Search over thickness of a film with (110) faces for Ca4ZnO5 (I4/m): the minimum direct gap should come to 2.33 eV within 0.01 eV. Calculations: PBE, VASP 6.6.1. Only the settings 5.3, 10.6, 15.9 and 21.1 Å are open for runs.

First run at 10.6 Å: 2.25 eV.

Below target. To find the direction, a second run at 5.3 Å: 2.09 eV.

That went the wrong way. Trying 15.9 Å instead gives 2.33 eV.

That lies close enough to the target of 2.33 eV, and the search stops here after three runs.